The formation energy is to be calculated with r2SCAN in the unnamed plane-wave code, one crystal at a time, until one of 8 crystals of space group C2/m is found with a value of -0.731 eV/atom, within 0.090 eV/atom.

Known values of the mean atomic mass for the candidates are as follows.

```
candidate  mean atomic mass (u)
SiGeO4                    27.45
Ta2Nb3C5                  70.07
Pb7SeS6                  122.98
Cs2CuAuO2                 93.06
Sr4AlSbO8                 44.80
TaW7                     183.48
Sr4NbAlO8                 42.74
Cs2InCuO2                 79.36
```

A guide for the search comes from earlier results for crystals of space group C2/m. Within this group, a higher mean atomic mass mostly goes with a higher formation energy.

1. Starting with TaW7, the calculated formation energy is -0.057 eV/atom.
2. The value is too high, so the search turns to a lower mean atomic mass: Pb7SeS6, at 122.98 u, gives -0.688 eV/atom.

With this the search is complete. This crystal meets the target of -0.731 eV/atom within the tolerance.